### Density of HfMoN2 (P-3m1) as a function of strain along [1-100] under uniaxial stress

Below, the strain along [1-100] under uniaxial stress is varied for HfMoN2 (P-3m1) until its density lies within 0.01 g/cm³ of 11.78 g/cm³. The calculations were done in VASP 6.6.1 with PBEsol. Calculations are available only at the following settings: 0, +0.75, +1.5 and +2.25 %.

A first calculation at +1.5 % yields 11.68 g/cm³.

We know that stretching a crystal usually lowers its density. With the value too low, the next run uses 0 % and gives 11.77 g/cm³.

This meets the target within the tolerance. In total the search took two runs.